The question here is what biaxial strain in the (001) plane brings the band gap of SiGe5N8 (Pm) to 2.81 eV, within 0.02 eV. Runs with RPBE in SIESTA are used to find it. The calculations use structures that had first been relaxed with r2SCAN. The data set contains runs for -0.8, 0, +0.8 and +1.6 %, and for no other settings.

The first setting tried is 0 %, and the result is 2.73 eV.

Too low so far. A second point is needed to find the direction, and the run at +1.6 % gives 2.48 eV.

From a straight line through the last two points, the target lies at about -0.51 %. The run at -0.8 %, which is closest to that, gives 2.81 eV.

The result is within the tolerance, so the search stops here.